Choosing the strain along [11-20] under uniaxial stress for a target volume per atom in AlGa2InS6 (R3)

Our goal here: a volume per atom of 18.417 Å³ for AlGa2InS6 (R3), within 0.010 Å³, by choosing the right strain along [11-20] under uniaxial stress. All runs are done with LDA in GPAW 26.7.0. The settings we are able to run are -1.5, 0, +1.5 and +3 %, and no others.

The first run, at −1.5 %, gives 18.234 Å³.

We know that stretching a crystal usually gives it more volume. With the current value too low, that points towards 0 %, and the run there gives 18.323 Å³.

The linear estimate from the last two runs is about +1.6 %. At +1.5 %, the nearest available setting, we get 18.419 Å³.

This is within the tolerance of the target, so the search stops here.